Calculations with PBE in VASP are used to find a pressure for Zn3Sn3As4 (P-42m). At that setting, the density should equal 5.403 g/cm³ within 0.010 g/cm³. Runs are possible at 0, 0.5, 1 and 2 GPa, and at no other setting.

The first run, at 0 GPa, gives 5.324 g/cm³. The current value is too low. We recall that pressure raises the density. This points to 1 GPa as the next setting, and the calculation gives 5.434 g/cm³. On a linear estimate, the target lies at about 0.72 GPa. The nearest setting we can use is 0.5 GPa. There the value is 5.380 g/cm³. Neither 0.5 GPa nor 1 GPa gives a result within the tolerance, although the target of 5.403 g/cm³ lies between them. No other setting lies in between. The closest result is 5.380 g/cm³, from 0.5 GPa. A straight line between the two points meets the target near 0.71 GPa.